The task is to find, among 12 selenium-doped crystals, a crystal whose substitution energy is 0.39 eV. A deviation of 0.05 eV is allowed. The calculations use PET-MAD-S 1.6+D3(BJ) in UPET, one crystal after another. The table lists the change in volume per atom for each candidate. These values come from earlier calculations.

```
candidate    crystal structure                      defect  change in volume (%)
CoAsS                    P2_13  Se-doped, cell of 24 atoms                   0.4
TiS2                 CdI2 type  Se-doped, cell of 27 atoms                   0.8
InAlSb2                   P3m1  Se-doped, cell of 36 atoms                  −0.7
AlP                zinc blende  Se-doped, cell of 54 atoms                   0.4
SiS2                 CdI2 type  Se-doped, cell of 54 atoms                   1.0
In6AsP5                     Cm  Se-doped, cell of 24 atoms                   1.3
MoTeS                    P-3m1  Se-doped, cell of 24 atoms                  −1.3
WMo3S8                    Pmm2  Se-doped, cell of 24 atoms                   0.9
Al3Ga3Sb5As                 Cm  Se-doped, cell of 24 atoms                  −1.5
YScPt2Bi2                P-4m2  Se-doped, cell of 24 atoms                  −1.0
WMoTeS3                   P3m1  Se-doped, cell of 36 atoms                   0.7
BiSBr                     Pnma  Se-doped, cell of 24 atoms                   1.1
```

Among selenium-doped crystals, a larger change in volume per atom mostly goes with a higher substitution energy. This is known from earlier results, and it guides our choice. The first candidate is Se-doped CoAsS. Its substitution energy comes out as 0.30 eV. The value is below the target. The next candidate should have a larger change in volume per atom. We take Se-doped WMoTeS3, whose change in volume per atom is 0.7 %. The result is 0.41 eV. So this is the crystal we wanted. The search took two runs.